Tuning the minimum direct gap of LaLuO3 (P3m1) by biaxial strain in the (0001) plane

The aim here is to find the biaxial strain in the (0001) plane at which LaLuO3 (P3m1) has a minimum direct gap of 4.33 eV, to within 0.01 eV. The runs were done with PBE in VASP. Bear in mind that we can only look at -1.2, 0, +1.2 and +2.4 %, since those are the settings for which runs can be done here.

At 0 %, the starting point, the result is 4.46 eV. The result lies above the target. To learn which way to move, a second run was made at -1.2 %, and it gives 4.47 eV.

Since the value moved away from the target, the next run was made at +2.4 %, on the other side. The result is 4.33 eV. That is close enough to the target of 4.33 eV, and the search ends.